Searching crystals of space group P2_1/m for a target band gap

A band gap of 4.341 eV is wanted, within 0.200 eV. The candidates are 10 crystals of space group P2_1/m. Each is calculated in turn, with SCAN in VASP. Before these calculations, the structures had been relaxed with PBEsol.

The table below gives the known mean atomic mass of every candidate.

```
candidate   mean atomic mass (u)
NaPH4O5                     12.5
HfSi2N4                     41.5
Cu2SO                       43.8
HfTiGe2                     92.9
ScTlSeS                     90.1
CoPtB2                      68.9
NaAsH4O5                    16.5
In2TeS                      97.3
Hf2NiPtSi2                 111.2
Pb3TeSe2                   151.2
```

Among crystals of space group P2_1/m, a higher mean atomic mass has mostly been found together with a smaller band gap. The choice of candidates is guided by this.

1. First, Cu2SO is calculated. The result is 0.000 eV.
2. The value is too low. The next candidate, NaPH4O5, has a lower mean atomic mass (12.5 u). For it, 6.006 eV is obtained.
3. A straight line through the last two results puts the target at a mean atomic mass of about 21.2 u. Of the crystals left, NaAsH4O5 comes nearest, with 16.5 u. It gives 4.444 eV.

The crystal sought has therefore been found.